### Searching crystals of space group R-3m for a target maximum atomic spin moment

The search covers 12 crystals of space group R-3m and seeks a maximum atomic spin moment of 3.683 μB, within 0.100 μB. The maximum atomic spin moment of each candidate is calculated separately with PBE in VASP 6.6.1.

For each candidate, the density of states near the Fermi level is known from earlier calculations and is given below.

```
candidate   DOS within 0.2 eV of the Fermi level (states/eV per atom)
LaNdBi2                                                          1.53
Ni4PdPt                                                          1.74
VCdN2                                                            0.44
ScMnIn2Ni4                                                       0.61
ZnNi4                                                            1.43
LiMnS2                                                           0.43
VAuO2                                                            0.45
Co3Ni3Cu2                                                        1.33
HfCrC2                                                           0.63
Zr2Co3Ni                                                         1.24
Al2Co5Pt                                                         1.05
MnCuTe2                                                          0.32
```

Within crystals of space group R-3m, earlier results link a higher density of states near the Fermi level to a smaller value of maximum atomic spin moment in most cases. The candidates are chosen accordingly.

Starting with VAuO2, the maximum atomic spin moment is found to be 0.998 μB. To raise the value, the next candidate is MnCuTe2, with a lower density of states near the Fermi level of 0.32 states/eV per atom. Its result is 3.903 μB. From a linear estimate, the target corresponds to a density of states near the Fermi level of about 0.33 states/eV per atom. The search continues with LiMnS2, whose density of states near the Fermi level of 0.43 states/eV per atom is nearest, and obtains 3.734 μB. This crystal fulfils the condition, which concludes the search.